The task is to find the pressure at which Ir (fcc) has a lattice parameter a of 3.866 Å, to within 0.001 Å. I use optB88-vdW in CP2K for the runs. Only the following settings can be used for a run: 0, 2.5, 5 and 7.5 GPa.

The run at 0 GPa comes first and gives 3.875 Å. The value so far is too high. Since pressure usually shortens the lattice parameters, I moved to 5 GPa, which gave 3.857 Å.

The straight line through the last two results crosses the target at about 2.5 GPa. At the nearest setting, 2.5 GPa, I get 3.866 Å. The search is complete after three runs, as the result falls within the tolerance.